For Ir (fcc), the goal is a volume per atom of 13.99 Å³, with a tolerance of 0.03 Å³. The setting to vary is the share of Ir replaced by Rh, and each run is a PBEsol calculation in VASP. The available runs cover 0, 25, 50, 75 and 100 % and nothing in between.

The search opens at 100 %, where the result is 13.49 Å³. The search began at one boundary of the settings, where the value proved too low. Moving to the only side left, it tries 50 % and finds 13.77 Å³. Treating the change between the last two runs as linear, we expect the target near 11 %. The run at 0 %, the nearest available, gives 14.08 Å³. A linear estimate based on the last two runs lands at about 15 %, so the next run uses 25 %, the nearest available setting. It gives 13.92 Å³. No setting reaches the target of 13.99 Å³. It lies between the results for the neighbouring settings 0 % and 25 %, but neither is within the tolerance. The closer of the two is 25 %, with 13.92 Å³, and a straight line between the two results meets the target at about 14 %.